Target: a mean nearest-neighbour distance of 2.159 Å for NbWCN (P3m1), to within 0.001 Å, by varying the pressure. Calculations were done with PBEsol in VASP 6.6.1. The settings open to us are limited to 0, 3, 6, 9 and 12 GPa.

We started at 0 GPa, which gives 2.164 Å. The current value is too high. As pressure usually brings the atoms closer together, 6 GPa is the sensible next step, and it gives 2.154 Å. A straight line through the last two runs reaches the target at about 3.0 GPa. The nearest available setting is 3 GPa, which gives 2.159 Å. That meets the tolerance, and the search finishes after three runs.

Every run mentioned above appears in the table that follows, listed in order of calculation.

| pressure (GPa) | mean nearest-neighbour distance (Å) |
|---|---|
| 0 | 2.164 |
| 6 | 2.154 |
| 3 | 2.159 |